### Searching crystals that contain lead for a target minimum direct gap

This search asks which of 8 crystals that contain lead reaches a minimum direct gap of 1.646 eV, within 0.200 eV. The minimum direct gap is computed for a single candidate at each step, with G0W0@PBE in ABINIT. Structural relaxation was done in a separate step with LDA, ahead of these calculations. For every candidate, the mean atomic mass is already known and listed here.

| candidate | mean atomic mass (u) |
|---|---|
| SnPbO3 (P4mm) | 74.8 |
| PbF2 (fluorite) | 81.7 |
| PbTe (rock salt) | 167.4 |
| SnPbO3 (Amm2) | 74.8 |
| CsPbBr2Cl (P4/mmm) | 107.1 |
| CsPbI3 (cubic perovskite) | 144.2 |
| CsPbBr3 (cubic perovskite) | 116.0 |
| PbClF (P4/nmm) | 87.2 |

Earlier results give us a hint for crystals that contain lead. Those whose mean atomic mass is higher mostly have a minimum direct gap that is smaller, so we pick candidates with that in mind.

The search begins with CsPbBr2Cl, which gives 2.305 eV. Since the result is above the target, we pick a crystal with a higher mean atomic mass, namely CsPbBr3 (116.0 u). It gives 2.189 eV. A linear estimate from the last two results points to a mean atomic mass near 157.7 u. Among those left, PbTe is closest with 167.4 u, and its result is 0.877 eV. Linear estimate from the last two results: a mean atomic mass of about 137.3 u. The nearest remaining candidate is CsPbI3, with 144.2 u, and it gives 1.608 eV. That meets the target of 1.646 eV, and this crystal is the one we were after.